Which of 8 crystals of space group Pm has a formation energy of -2.8898 eV/atom, within 0.0200 eV/atom? This was determined by calculating the formation energy of one candidate at a time in Quantum ESPRESSO with PBEsol.

Values of mean atomic mass are known in advance for all candidates and are shown below.

<table>
<tr><th>candidate</th><th>mean atomic mass (u)</th></tr>
<tr><td>Al4SbAs2P</td><td>51.3</td></tr>
<tr><td>Al5Ga2InAs6P2</td><td>56.3</td></tr>
<tr><td>CoPt3B4</td><td>85.9</td></tr>
<tr><td>AlGaIn2Sb4</td><td>101.7</td></tr>
<tr><td>MgSc2Al2CdO8</td><td>29.2</td></tr>
<tr><td>Ti2NiPdSi4</td><td>46.6</td></tr>
<tr><td>Ni7PtSi6Ge2</td><td>57.5</td></tr>
<tr><td>HfGeSn4N8</td><td>59.9</td></tr>
</table>

Previous results on crystals of space group Pm were used as a guide. For these, a higher mean atomic mass has mostly been accompanied by a higher formation energy.

For AlGaIn2Sb4, taken as the first candidate, -0.0826 eV/atom is obtained. The value is too high. A candidate with a lower mean atomic mass, MgSc2Al2CdO8 at 29.2 u, was calculated next and yields -2.9026 eV/atom. This crystal is thus the one that was sought, found after two runs.